The question in this part is which of 13 crystals of four elements has a shear modulus of 39 GPa, within 3 GPa, where the shear modulus is calculated for one candidate at a time with PBE in VASP.

Earlier calculations provide the volume per atom of all the candidates, and these values are collected in the following table.

```json
[
  {"candidate": "Zr2GeSnO8", "structure": "I-42m", "volume per atom (Å³)": 11.3},
  {"candidate": "CaCdAsBr", "structure": "Pmm2", "volume per atom (Å³)": 36.5},
  {"candidate": "ZrHfPb2O6", "structure": "Cm", "volume per atom (Å³)": 14.8},
  {"candidate": "AlGa3InSb5", "structure": "R3m", "volume per atom (Å³)": 31.4},
  {"candidate": "LiSn2SbO6", "structure": "R3", "volume per atom (Å³)": 13.0},
  {"candidate": "Mg5HgTe4Se2", "structure": "P3m1", "volume per atom (Å³)": 32.2},
  {"candidate": "BaSrZr2O6", "structure": "Fm-3m", "volume per atom (Å³)": 14.8},
  {"candidate": "BeCd2TeSe2", "structure": "P3m1", "volume per atom (Å³)": 27.4},
  {"candidate": "Sr2TiSnO6", "structure": "P4/mmm", "volume per atom (Å³)": 13.1},
  {"candidate": "CsLiMoO4", "structure": "F-43m", "volume per atom (Å³)": 22.1},
  {"candidate": "Al4SbAs2P", "structure": "Cm", "volume per atom (Å³)": 24.4},
  {"candidate": "NaLi4Ag3S4", "structure": "P-43m", "volume per atom (Å³)": 18.5},
  {"candidate": "AlInCu2O4", "structure": "P-3m1", "volume per atom (Å³)": 12.2}
]
```

Earlier results for crystals of four elements show that those with a larger volume per atom mostly have a lower shear modulus, and this trend was used to guide the choice of candidates. Starting with Mg5HgTe4Se2, the shear modulus comes out as 13 GPa. The result is too low, which points to a smaller volume per atom. The next candidate is therefore Al4SbAs2P, with a volume per atom of 24.4 Å³, and it gives 38 GPa. This is close enough to the target of 39 GPa, so this crystal is the one that was sought, found after two runs.